Target Young's modulus: a search over crystals that contain zinc

Calculations with SevenNet-0 in SevenNet 0.13.0 are run on 11 crystals that contain zinc, one after the other, until one has a Young's modulus of 94 GPa within 4 GPa. Earlier calculations provide the mean nearest-neighbour distance for all candidates. They are listed here.

| candidate | structure | mean nearest-neighbour distance (Å) |
|---|---|---|
| Mg2ZnCuO4 | P-6m2 | 2.043 |
| ZnPdO2 | Pmna | 2.041 |
| Zn2GaNO2 | Cmc2_1 | 1.942 |
| ZnAg2SiS4 | I-42m | 2.290 |
| TiMnZnO4 | Imma | 2.007 |
| Li2Zn3Te4 | P-43m | 2.711 |
| Zn3Ni4Si3 | Pm | 2.356 |
| Ti2ZnNiO6 | R3 | 1.917 |
| ZnCd2TeSe2 | Imm2 | 2.639 |
| ZnAlFe2Co4 | P4/mmm | 2.478 |
| Zn2CuO3 | P3m1 | 1.987 |

Earlier results for crystals that contain zinc show that those with a larger mean nearest-neighbour distance mostly have a lower Young's modulus. This guides the choice.

We start with TiMnZnO4, which gives 134 GPa. The value is above the target, so we pick a larger mean nearest-neighbour distance. ZnAg2SiS4 has 2.290 Å and gives 39 GPa. Drawing a straight line through the last two results gives a mean nearest-neighbour distance near 2.126 Å. Next is Mg2ZnCuO4, with 2.043 Å. It gives 92 GPa. This is the crystal sought. The search ends after three runs.